We look for the pressure that brings the volume per atom of B3AsPN (Cm) to 9.929 Å³ within 0.030 Å³, using r2SCAN in VASP 6.6.1. The set of possible settings consists of 0, 2.5, 5 and 10 GPa and nothing in between.

We begin with 0 GPa. The result is 10.417 Å³. We know that pressure lowers the volume per atom. With the current value too high, this points to 5 GPa, which yields 10.148 Å³. Through the last two results, a straight line hits the target near 9.1 GPa. At 10 GPa, the nearest setting we can use, we get 9.910 Å³. This matches the target 9.929 Å³ within the tolerance, so no further run is needed. The search uses three runs.